Exercise: at which biaxial strain in the (0001) plane does the mean nearest-neighbour distance of MgZn7Se2S6 (P3m1) reach 2.341 Å, within 0.002 Å? We answer this with r2SCAN calculations in VASP. Consider only -3, -1.5, 0, +1.5 and +3 %, since runs at any other setting are not possible here.

Start with 0 %. The result is 2.353 Å. With the value too high, the next setting is chosen on the side indicated by the fact that stretching a crystal usually moves its atoms apart. This is -3 %, and the result is 2.329 Å.

The line through the two most recent results meets the target at roughly -1.5 %. Rounded to an available setting, this is -1.5 %, giving 2.342 Å. This meets the target of 2.341 Å within the tolerance. The search ends after three runs.